This brief records a search among 12 crystals of space group R3m for an effective hole mass of 0.356 mₑ (tolerance 0.070 mₑ). Each candidate is calculated in turn with Quantum ESPRESSO at the PBE level. For each candidate, the band gap has already been calculated. These values are as follows.

\begin{tabular}{lr}
\hline
candidate & band gap (eV) \\
\hline
ScZnInO4 & 1.8 \\
Hf2NiPtSn2 & 0.6 \\
Sc4CdAs4S & 1.4 \\
B4SbAsP2 & 0.4 \\
BaTiO3 & 2.6 \\
AlIn3As2P2 & 0.3 \\
Y3Sc3GaN7 & 0.3 \\
Mg3Zn4Se5S2 & 1.4 \\
Sc4Al2InN7 & 0.8 \\
Mg2Zn5CdS8 & 1.7 \\
Cs2HfI3Cl3 & 2.7 \\
Y2Sc4InN7 & 0.4 \\
\hline
\end{tabular}

Previous calculations on crystals of space group R3m show that a larger effective hole mass is mostly found together with a larger band gap. The next candidate is chosen with this in mind.

1. For the first candidate, Sc4Al2InN7, the effective hole mass comes out as 0.643 mₑ.
2. The value lies above the target. Moving to a smaller band gap, the next choice is B4SbAsP2 (band gap: 0.4 eV), with the result 0.298 mₑ.

This candidate satisfies the target within the tolerance, which completes the search after two runs.